### The volume per atom of AlB3N4 (Imm2) as the pressure is varied

In this exercise we ask at which pressure the volume per atom of AlB3N4 (Imm2) reaches 9.91 Å³, within 0.08 Å³. We answer the question with PET-OMat-S+D3(BJ) calculations in UPET. Only 0, 2, 4 and 6 GPa are available as settings for the runs, and any answer must be chosen from among them.

Our first run is at 0 GPa, and it comes out at 10.62 Å³. Since the value is too high and pressure lowers the volume per atom, there is no need to test settings on the other side. The next run, at 2 GPa, produces 9.86 Å³. Since the value now falls within the tolerance, no further runs are needed, and the search finishes after two runs.